This search seeks the strain along [001] under uniaxial stress for which AlN (rock salt) has a transverse strain of 0.437 %, with a tolerance of 0.040 %. Each run is a PBEsol calculation performed in VASP. Within this study, a crystal can be evaluated at -1.5, -0.75, +0.75 and +1.5 % only.

At -0.75 %, the initial calculation yields 0.205 %.

The result up to this point is too low. Given that a crystal that is stretched in one direction usually shrinks across it, the setting -1.5 % is examined next. It gives 0.419 %. This agrees with the target of 0.437 % within the tolerance, and the search ends after two runs.